## Biaxial strain in the (0001) plane required for a chosen volume per atom in TiSnSe4 (P-3m1)

Target: a volume per atom of 23.509 Å³ for TiSnSe4 (P-3m1), to within 0.020 Å³, by varying the biaxial strain in the (0001) plane. Calculations were done with PBE+D3(BJ) in GPAW 26.7.0. We can carry out calculations at 0, +0.5, +1 and +1.5 %, and at no other settings.

We started at 0 %, which gives 23.108 Å³. Stretching a crystal usually gives it more volume, as is well established. With the value too low, the search moves to +0.5 % and obtains 23.238 Å³. A straight line through the last two runs reaches the target at about +1.54 %. The nearest available setting is +1.5 %, which gives 23.507 Å³. Close enough to 23.509 Å³, so the search is complete.